The task is to find, among 11 crystals that contain silicon, a crystal with an effective electron mass of 0.385 mₑ, give or take 0.020 mₑ. Calculations with r2SCAN+D3(BJ), carried out in VASP, are made for one candidate after another. The table below lists, for each candidate, the band gap obtained in earlier calculations.

```
candidate  structure  band gap (eV)
SiSnSe3S        P3m1          0.664
SiO2            P2_1          6.387
SiGeS4          Pbcm          2.464
InSiTe3        P-31m          0.662
SiGeS4        I4_1/a          1.470
SiS2          P2_1/c          3.420
SiC2N4         Pn-3m          4.814
Si2GeO6         C222          5.398
SiS2        P4_2/nmc          1.941
Si4SnC5         P3m1          0.901
Mg2SiPbP4        I-4          1.124
```

In earlier results for crystals that contain silicon, a larger band gap has mostly been accompanied by a larger effective electron mass. We use this trend to decide which of the candidates to examine.

1. For the first candidate, Mg2SiPbP4, the effective electron mass is found to be 0.352 mₑ.
2. Being below the target, the result points toward a larger band gap, so we calculate SiGeS4 (I4_1/a) (1.470 eV) and find 0.395 mₑ.

This crystal is therefore the one the search was looking for.